**Picking one of the films that contain molybdenum by its surface energy**

The target was a surface energy of 1.89 J/m², within 0.08 J/m², and the candidates were 12 films that contain molybdenum. I calculated them one at a time with PBE in Quantum ESPRESSO 7.5.

The mean nearest-neighbour distance of each candidate was already known from earlier calculations:

| candidate | crystal structure | film | mean nearest-neighbour distance (Å) |
|---|---|---|---|
| WMoSi4(100) | C2/m | 11.8 Å | 2.565 |
| Ni4ReMo(100) | C2/m | 15.3 Å | 2.521 |
| TaWMo(11-20) | P3m1 | 4.5 Å | 2.593 |
| W2MoN3(10-10) | P-62m | 17.2 Å | 2.158 |
| MoN(110) | I4/mmm | 4.0 Å | 1.968 |
| NbW2Mo(010) | Imm2 | 9.1 Å | 2.710 |
| WMo3N2(010) | Imm2 | 8.5 Å | 2.081 |
| Mo2C(001) | Pbcn | 10.4 Å | 2.083 |
| MnMo(100) | Cmmm | 9.3 Å | 2.549 |
| Ba2ZnMoO6(110) | Fm-3m | 5.8 Å | 2.069 |
| TiMoSi2(100) | Pmn2_1 | 7.9 Å | 2.445 |
| RuMoN2(100) | Pnnm | 7.4 Å | 2.005 |

I relied on a trend seen in earlier results for films that contain molybdenum: a larger mean nearest-neighbour distance mostly came with a higher surface energy. The search began with Ni4ReMo(100), for which I got 2.50 J/m². That was too high, so I took a crystal with a smaller mean nearest-neighbour distance next: TiMoSi2(100), with a mean nearest-neighbour distance of 2.445 Å. It gave 1.92 J/m². That matched the target of 1.89 J/m² within the tolerance, which made this crystal the answer.